### Crystals with the half-Heusler structure screened for elastic constant C11

I used PET-OMat-S in UPET 0.3.1 to find which of 11 crystals with the half-Heusler structure reaches an elastic constant C11 of 233 GPa. The tolerance was 8 GPa, and each run covered one candidate.

The mean nearest-neighbour distance of every candidate is already known from earlier calculations. I have listed them below.

| candidate | mean nearest-neighbour distance (Å) |
|---|---|
| LiCeBi | 2.9790 |
| VOsSb | 2.6353 |
| HfAlPd | 2.6838 |
| TbNiSb | 2.7573 |
| HfNiSi | 2.4980 |
| VFeSb | 2.5061 |
| BaSrSi | 3.3944 |
| TaInPt | 2.7127 |
| IrMoSi | 2.5353 |
| NbFeSb | 2.5813 |
| TiCoBi | 2.6120 |

For crystals with the half-Heusler structure, earlier results link the two properties in opposite directions. Those with a larger mean nearest-neighbour distance mostly have a lower elastic constant C11. I picked candidates on that basis.

1. I started with NbFeSb, which gives 310 GPa.
2. The value is too high. Next came TbNiSb, with a larger mean nearest-neighbour distance of 2.7573 Å. That gives 199 GPa.
3. The last two results, on a straight line, reach the target at a mean nearest-neighbour distance near 2.7034 Å. Among the candidates left, TaInPt is nearest with 2.7127 Å. It comes out at 219 GPa.
4. The value is too low. Next came HfAlPd, with a smaller mean nearest-neighbour distance of 2.6838 Å. That gives 137 GPa.
5. The rule of thumb doesn't hold for HfAlPd. Its result moved away from the target, so mean nearest-neighbour distance is not the whole story. Since the value falls short, the search moves to TiCoBi, whose mean nearest-neighbour distance of 2.6120 Å is smaller. It gives 230 GPa.

That settles it, after five runs in total.